The task is to find the biaxial strain in the (001) plane at which Ge2SnO6 (C2) has an in-plane stress of -0.661 GPa, to within 0.100 GPa. Calculations with r2SCAN, performed in VASP, provide the answer. Each run must use one of the following settings: -2.4, -1.2, +1.2 and +2.4 %.

The first run, at +2.4 %, gives 1.210 GPa. It is known that more stretching needs more tensile stress. With the present value too high, the search therefore continues with -1.2 %, and the result is -0.723 GPa. Since this is within the tolerance, the search is complete.